For MgZnO2 (R3m), the task is to find the biaxial strain in the (0001) plane at which the mean nearest-neighbour distance comes to 1.9848 Å, give or take 0.0010 Å. The runs were done with PBE in VASP. Keep in mind that we can only run the calculations at -1.6, -0.8, 0, +0.8 and +1.6 %, so the answer has to be one of those settings.

Starting at +1.6 %, the value is 2.0017 Å. The current result is too high, and stretching a crystal usually moves its atoms apart. Putting those two together, the next setting to try was 0 %. It gave 1.9910 Å. If the value changed linearly, the target would be reached near -0.93 %. So the next run is at -0.8 %, the nearest setting available, giving 1.9846 Å. Since this is within the tolerance, the search is finished, with three runs in total.